Goal: a band gap of 1.300 eV for WMoSeS3 (P3m1), within 0.030 eV, by adjusting the biaxial strain in the (0001) plane. All runs use G0W0@PBE in VASP. The geometries come from a prior relaxation carried out with r2SCAN+D3(BJ). Only the following settings can be used for a run: -1.2, 0, +1.2 and +2.4 %.

The first run, at +2.4 %, gives 0.982 eV. Because the first run, at the end of the range, gave a value that was too low, I could only move in one direction. I chose 0 % and obtained 1.356 eV.

The target is between what 0 % and +2.4 % gave, so I go to +1.2 % in between and get 1.206 eV. No setting meets the target. Settings 0 % and +1.2 % are neighbours, and 1.300 eV falls between their results, yet both miss by more than the tolerance. I report 0 % as the closest, at 1.356 eV, and note that linear interpolation puts the target near +0.4 %.